We look for the biaxial strain in the (0001) plane that gives Co2NiPd (R-3m) a mean nearest-neighbour distance of 2.458 Å, to within 0.001 Å, using PBEsol in the unnamed code. The setup allows runs at -3, -2, -1 and 0 % and at no other settings.

Starting point 0 %. Result: 2.464 Å.

We know that stretching a crystal usually moves its atoms apart. With the value too high, the next setting is -1 %, and it returns 2.458 Å. With 2.458 Å at -1 %, the 2.458 Å target is met after two runs.